Which number of layers brings the minimum direct gap of MoSe2 (P6_3/mmc) to 1.441 eV, within 0.004 eV, can be answered with PBE calculations in GPAW 26.7.0, and that is what was done here. Before these calculations, all structures had been relaxed with PBE+D3(BJ). Runs are only possible at 1, 2, 3 and 5 layers, so the answer has to come from one of those settings.

Starting at 1 layer, the calculation yields 1.522 eV. The first run used the setting at the very end of the range, and its result was too high, so the search continued with the settings on the only side left, beginning with 3 layers. It gave 1.455 eV. The last step went the right way but not far enough, so the next run is further on at 5 layers, giving 1.441 eV. That falls within the tolerance, so no further runs are needed.